The aim is to find which of 11 films that contain silicon has a work function of 2.927 eV, within 0.070 eV. The work function is calculated with PBEsol in GPAW, one candidate at a time. The table lists the mean nearest-neighbour distance of the candidates, taken from earlier calculations.

```
candidate	crystal structure	film	mean nearest-neighbour distance (Å)
SrSi2(11-20)	R-3m	7.8 Å	2.56
YAlSi(100)	Cmcm	4.0 Å	2.65
Fe3Si(110)	Fm-3m	7.8 Å	2.39
Ta3SiGe5(001)	C2	20.1 Å	2.62
WSiGe(110)	I4mm	11.5 Å	2.55
MoSiC2(11-20)	R3m	6.2 Å	1.88
TiNbSi4(110)	F222	8.3 Å	2.52
LiYSi(10-10)	P-62m	12.0 Å	2.73
WSiC2(11-20)	P3m1	7.7 Å	1.89
Ca5Si2C3O5(100)	–	9 Å, Si at the surface	1.74
HfPdSi(010)	Pnma	3.9 Å	2.55
```

Among films that contain silicon, a larger mean nearest-neighbour distance has mostly gone with a smaller work function in earlier results. The search uses this as a guide.

First, TiNbSi4(110) is calculated: 4.208 eV.

The result is too high. Next is LiYSi(10-10), whose mean nearest-neighbour distance is larger (2.73 Å), giving 2.949 eV.

This is within tolerance of the target, 2.927 eV, so this crystal is the one sought. The search took two runs.